## Finding the share of Al replaced by Sn that gives AlAs (zinc blende) a target distance to the site's neighbours

For AlAs (zinc blende), the share of Al replaced by Sn giving a distance to the site's neighbours of 2.4865 Å within 0.0100 Å is sought through PET-OMat-S calculations in UPET. Runs are available at 0, 6.25, 12.5 and 25 % and at no intermediate values.

The first run, at 6.25 %, gives 2.6482 Å.

This is too high, and one run does not indicate the direction, so a second run at 0 % follows. It gives 2.4824 Å.

With 2.4824 Å at 0 %, the target of 2.4865 Å is reached in two runs.

An interpolation between the runs places the exact value of 2.4865 Å near 0.15 %.